**Search for a target electron affinity among films with (100) faces**

Calculations with r2SCAN in GPAW, carried out for one candidate at a time, are used to find which of 14 films with (100) faces has an electron affinity of 3.791 eV within 0.090 eV. Earlier calculations give the band gap of each candidate, as listed in the following table.

```
candidate,crystal structure,film,band gap (eV)
Al2InSb3(100),I-4m2,6.7 Å,0.3
Zn2CdSeS2(100),I-4m2,7.9 Å,2.3
Sn3TeSe2(100),Immm,4.4 Å,0.9
In3SbAsP(100),Imm2,6.5 Å,0.4
RbKS3(100),Cmc2_1,14.7 Å,1.7
ZnSn2O3(100),C2/m,8.9 Å,2.2
GaTlTe2(100),I4/mcm,8.4 Å,1.1
Mg2SeS(100),Pmmn,5.6 Å,1.0
CsAuBr3(100),I4/mmm,15.3 Å,1.2
HfSnO4(100),Cmmm,13.4 Å,2.0
CO2(100),P4_12_12,8.1 Å,5.4
CdPb2S3(100),Immm,8.0 Å,1.6
Al2InP3(100),Imm2,5.9 Å,0.9
NaBF4(100),Cmcm,6.8 Å,8.9
```

In earlier work on films with (100) faces, crystals with a larger band gap were mostly found to have a smaller electron affinity. The search uses this tendency to select candidates.

For the first candidate, NaBF4(100), the calculation gives 0.951 eV. This is too low, so a crystal with a smaller band gap is taken next: Zn2CdSeS2(100), whose band gap is 2.3 eV. It gives 3.815 eV. With its result inside the tolerance, this crystal is the one sought, and no further candidates are examined.